The goal is to find the strain along [111] under uniaxial stress at which the minimum optical phonon frequency for KH (rock salt) comes to 473.86 cm⁻¹, within 0.70 cm⁻¹. I ran PBE+D3(BJ) calculations in VASP at several settings. Runs are limited to -2, -1, +1 and +2 %, and no other settings are available.

The first setting tried is -2 %, which gives 488.77 cm⁻¹. That first value was too high, and because it came from the setting at the edge of the range, there's just one direction left to try. -1 % came next and gave 488.28 cm⁻¹. Still not there, though the change went the right way. The next run, at +1 %, gives 480.70 cm⁻¹. Drawing a straight line through the last two results puts the target at roughly +2.8 %. The closest available setting, +2 %, gives 474.02 cm⁻¹. Good enough, as it's inside the tolerance, and the search ends there.